The question here is at which biaxial strain in the (100) plane the density of PbTiO3 (P4mm) reaches 6.95 g/cm³, within 0.02 g/cm³. Calculations with PBE in VASP are used to answer it. Within this work, runs are possible at -1.2, 0, +1.2 and +2.4 % and at no other settings.

First, 0 % is tried, giving 7.16 g/cm³. It is known that stretching a crystal usually lowers its density. With the present value too high, the next run therefore uses +1.2 %, which yields 7.05 g/cm³. Drawing a straight line through the last two results puts the target at about +2.3 %, so the next run is at +2.4 %, the nearest setting available. It gives 6.95 g/cm³. The search is complete after three runs, since +2.4 % gives 6.95 g/cm³, which meets the target.